At what biaxial strain in its plane does the band gap of ScSbSe3 (single layer) come to 1.03 eV, within 0.01 eV? Calculations with PBEsol in FLEUR MaX-R8.1 answer this. The crystal structures had been relaxed beforehand with r2SCAN. The available settings are limited to -0.8, 0, +0.8 and +1.6 %.

We start at 0 % and get 1.09 eV. Too high so far. To see which way the value moves, we make a second run at −0.8 %, which gives 1.12 eV.

The last two runs, joined by a straight line, put the target at roughly +1.60 %. At +1.6 %, the closest setting to that, the result is 1.03 eV. The result falls within the tolerance, so the search is finished after three runs.